The task: among 9 crystals of space group C2/m, find a crystal with a longitudinal speed of sound of 4.0 km/s, within 0.1 km/s. VASP 6.6.1 with PBEsol calculates one candidate after another. For each candidate, the volume per atom is already known from earlier calculations:

| candidate | volume per atom (Å³) |
|---|---|
| Mg3Bi2 | 27.53 |
| CaMg2Hg3O6 | 14.49 |
| AgAuPt2 | 15.76 |
| YSc2Al3N6 | 10.45 |
| SrCaMg4Sb4 | 28.81 |
| MgH4Cl2O2 | 12.39 |
| Lu2Si2O7 | 12.31 |
| GeO2 | 9.90 |
| Y2InCu3O6 | 14.67 |

Earlier results for crystals of space group C2/m show that those with a larger volume per atom mostly have a lower longitudinal speed of sound, and this guides the choice of the next candidate.

Starting with GeO2, we find a longitudinal speed of sound of 7.1 km/s.

Since the value is too high, we choose AgAuPt2, with a larger volume per atom of 15.76 Å³. The calculation gives 4.0 km/s.

The crystal thus fulfils the condition, and the search ends after two runs.